At which biaxial strain in the (001) plane does SnO (P4/nmm) have a density of 5.914 g/cm³? A deviation of up to 0.010 g/cm³ is accepted. The search uses rVV10 calculations run in the unnamed code. Calculations can be performed at -2, -1, 0, +1 and +2 % and at no other setting.

A first run at 0 % gives 5.977 g/cm³.

The last result was too high. It follows from physics that stretching a crystal usually lowers its density. The search accordingly proceeds to +2 %. The run gives 5.857 g/cm³.

By a straight line through the last two points, the target lies near +1.1 %. +1 % is the nearest setting available. It yields 5.916 g/cm³.

This lies within the tolerance. The search ends after three runs.